Which strain along [100] under uniaxial stress gives GaInSb2 (P-4m2) a uniaxial stress of -1.02 GPa, within 0.10 GPa? Runs with PBEsol in VASP are used to find it. Runs are available only at -1.6, -0.8, +0.8 and +1.6 %.

At -0.8 %, the first run gives -0.49 GPa. The last result was too high. The next setting was chosen on the side indicated by a known effect. That effect is that more stretching needs more tensile stress. With -1.6 %, the value is -1.06 GPa. This is within the tolerance of the target, so the search stops.